For Al3SbAs2 (I-4m2), we search for the strain along [001] under uniaxial stress that brings the uniaxial stress to -0.735 GPa within 0.080 GPa. Each run is a MACE-MPA-0 calculation in MACE. Keep in mind that calculations can be run only at -1.5, -0.75, +0.75 and +1.5 %, so the answer has to be one of these settings.

We start at +0.75 % and obtain 0.371 GPa.

The result so far is too high, and more stretching needs more tensile stress. On that basis the search continues with -1.5 %, which returns -0.757 GPa. With this result inside the tolerance, the search is complete. It took two runs in total.